Which of these 9 crystals that contain germanium has an effective electron mass of 0.216 mₑ, to within 0.010 mₑ? We work through them one at a time with LDA in GPAW 26.7.0. The crystal structures were relaxed beforehand with rev-vdW-DF2, not with the method used for these values. Before starting, it helps to have the band gap of each candidate at hand. These values come from earlier calculations:

| candidate | structure | band gap (eV) |
|---|---|---|
| GeF2 | P2_12_12_1 | 3.92 |
| Ge2SbS2I3 | Cmcm | 0.60 |
| GeSnO2 | Cmc2_1 | 1.43 |
| Ge6Sn2Se7S | Cm | 0.57 |
| ZnGeO2 | Cmc2_1 | 1.24 |
| Ge2Bi3SbTe8 | Pm | 0.39 |
| InGe2BiS5 | P3m1 | 0.67 |
| Ge3PbTe3S | Pm | 0.34 |
| BaGeCl4 | P4/nmm | 2.77 |

Earlier results for crystals that contain germanium show that those with a larger band gap mostly have a larger effective electron mass. We use this to guide the choice among the candidates. First up is BaGeCl4, with a result of 0.477 mₑ. The result is above the target. We move to a smaller band gap and pick GeSnO2 (1.43 eV), which gives 0.452 mₑ. Too high. The next candidate is Ge6Sn2Se7S, with a smaller band gap of 0.57 eV, and it gives 0.220 mₑ. That meets the target of 0.216 mₑ within the tolerance, and the search stops here.